### Finding the biaxial strain in the (10-10) plane that sets the band gap of InP (wurtzite)

We wish to know the biaxial strain in the (10-10) plane at which the band gap of InP (wurtzite) comes to 0.702 eV, give or take 0.004 eV. Calculations with PBEsol, carried out in ABINIT, will settle the question. The settings at which a run can be made are -2.4, -1.6, -0.8 and 0 %, and none besides.

The opening run is made at 0 %, and it returns 0.617 eV. With the first run made at a limit of the range and its value too low, settings on only one side are left for consideration. -1.6 % is selected next. The result is 0.683 eV. A straight line through the last two runs reaches the target at about -2.06 %. The nearest available setting is -2.4 %, which gives 0.703 eV. We are within the tolerance, so the search is complete.